On the pressure at which Sc3In2N5 (R-3m) attains a set volume per atom

The search concerns Sc3In2N5 (R-3m): which pressure gives a volume per atom of 11.53 Å³, within 0.02 Å³? It is carried out with PBEsol in VASP. Only the settings 0, 2, 4 and 8 GPa can be used for runs.

First, 0 GPa is tried, giving 11.75 Å³.

So far the result is too high. It is known that pressure lowers the volume per atom. The next setting was therefore 4 GPa, which gave 11.52 Å³.

With this, the target of 11.53 Å³ is matched within the tolerance. The search ends here.

For exactly 11.53 Å³, interpolation gives about 3.83 GPa.